Question: which of 12 crystals of three elements has a maximum zone-centre phonon frequency without LO shift of 799.19 cm⁻¹, within 20.00 cm⁻¹? We calculate the maximum zone-centre phonon frequency without LO shift with GFN1-xTB in tblite, one candidate at a time. Here is the bulk modulus of each candidate, known from earlier calculations:

```
candidate  structure  bulk modulus (GPa)
AlIn2P3         P3m1                  68
Si6GeSn          R3m                  82
Si7SnC8           Pm                 198
B6As5N          P31m                 181
Al2AsP         P2_13                  67
TaMo3S8        P-6m2                  56
Si4GeSn         P3m1                  72
Si5GeSn2         R3m                  70
Al6SbP5         P3m1                  71
AlIn2P3        I-4m2                  70
In3As2P       P6_3mc                  58
InB3P4         I-42m                 120
```

For crystals of three elements, earlier results point one way: a higher bulk modulus mostly comes with a higher maximum zone-centre phonon frequency without LO shift. The choice of candidate follows this.

Si6GeSn first. Its maximum zone-centre phonon frequency without LO shift is 452.98 cm⁻¹. Below target. Next is Si7SnC8, with a higher bulk modulus of 198 GPa. Result: 848.64 cm⁻¹. A straight line through the last two results puts the target at a bulk modulus of about 184 GPa. Of the candidates left, B6As5N comes nearest, at 181 GPa, and gives 796.27 cm⁻¹. That matches the target of 799.19 cm⁻¹, so this crystal is the one, found after three runs.